The task was to find a crystal with a density of states near the Fermi level of 0.468 states/eV per atom, within 0.020 states/eV per atom, among 11 crystals that contain mercury. Calculations used rSCAN in VASP, one crystal after another.

Earlier work had computed the mean nearest-neighbour distance for all candidates. The values follow.

```
candidate,structure,mean nearest-neighbour distance (Å)
HgPbTe2,R-3m,3.1311
NiHgPb4,I422,2.9939
AuHg3,Cu3Au type,3.1409
HgPtPb4,I422,3.0372
LiHg2Si2,P4/mbm,2.5731
LiHg,CsCl type,2.8506
BaHgBi,P-6m2,3.2639
HgPdPb4,I422,3.0425
HgSnTeSe,Pmm2,2.8380
CdHgO2,P4/mmm,2.3968
YHg,CsCl type,3.2117
```

For crystals that contain mercury, earlier data linked mean nearest-neighbour distance and density of states near the Fermi level. A larger mean nearest-neighbour distance mostly came with a higher density of states near the Fermi level. That guided which candidate we tried.

The search began with YHg, which gave 0.805 states/eV per atom. This was too high. We picked HgSnTeSe, with a smaller mean nearest-neighbour distance of 2.8380 Å. The result was 0.184 states/eV per atom. A straight line through the last two results put the target at a mean nearest-neighbour distance of about 3.0089 Å. Of the crystals left, NiHgPb4 came nearest, with 2.9939 Å. It gave 0.471 states/eV per atom. This crystal met the target of 0.468 states/eV per atom. The search ended.